To find the biaxial strain in the (001) plane at which the mean nearest-neighbour distance of Zn2SnO4 (Pbam) is 1.9532 Å, within 0.0005 Å, I ran a series of calculations with r2SCAN in VASP 6.6.1. The settings open to us are -0.5, 0, +0.5 and +1 %, and no other values can be run.

I started at 0 % and got 1.9569 Å. Since the value was too high and stretching a crystal usually moves its atoms apart, the sensible next step was −0.5 %. It gave 1.9534 Å. Since this lies within the tolerance, the search was complete after two runs.